### Finding the biaxial strain in the (110) plane that gives CaLi2ZrAs4 (P4mm) a target density

Target: a density of 4.674 g/cm³ for CaLi2ZrAs4 (P4mm), give or take 0.008 g/cm³. The setting to find is the biaxial strain in the (110) plane. Calculations are done with optB88-vdW in SIESTA. The available settings are -0.75, 0, +0.75 and +1.5 %. There are no runs at any other setting.

At 0 %, the result is 4.728 g/cm³.

Current value: too high. The physics says that stretching a crystal usually lowers its density, so the next setting is +0.75 %, and it yields 4.678 g/cm³. That meets the target of 4.674 g/cm³ within the tolerance, which ends the search.